We search 13 crystals of three elements for one with a minimum direct gap of 0.4 eV to within 0.1 eV, computing each candidate in turn with TASK in GPAW. These calculations start from structures relaxed with PBEsol. The table lists each candidate with its known mean atomic mass.

| candidate | structure | mean atomic mass (u) |
|---|---|---|
| Al3SbP2 | I-4m2 | 44.1 |
| CdHgS2 | P3m1 | 94.3 |
| Cd2HgTe3 | I-4m2 | 134.7 |
| BaTiO3 | cubic perovskite | 46.6 |
| GaInN2 | P-4m2 | 53.1 |
| Be3B2O6 | P4_2/mnm | 13.2 |
| In2SbAs | P-4m2 | 106.6 |
| YAl7N8 | P3m1 | 24.4 |
| Mg3BiH3 | Pm-3m | 40.7 |
| NaMgAs | P4/nmm | 40.7 |
| CdSnAs2 | I-42d | 95.2 |
| CuInS2 | I-42d | 60.6 |
| VCu3S4 | P-43m | 46.2 |

Prior data on crystals of three elements link a higher mean atomic mass with a smaller minimum direct gap in most cases. This relation directs the search.

We start with Al3SbP2, which gives 2.1 eV.

The value is too high. Next comes GaInN2, with a higher mean atomic mass of 53.1 u, giving 1.2 eV.

Drawing a straight line through the last two results suggests a mean atomic mass near 61.1 u. The nearest remaining candidate is CuInS2 (60.6 u), giving 0.9 eV.

Too high: the next candidate needs a higher mean atomic mass. CdHgS2, at 94.3 u, yields 1.4 eV.

The result for CdHgS2 moved away from the target, against the rule of thumb, so mean atomic mass does not account for everything. To lower the result, the search moves to a higher mean atomic mass with In2SbAs (106.6 u), which gives 0.3 eV.

No further candidates need to be examined, since this crystal meets the tolerance.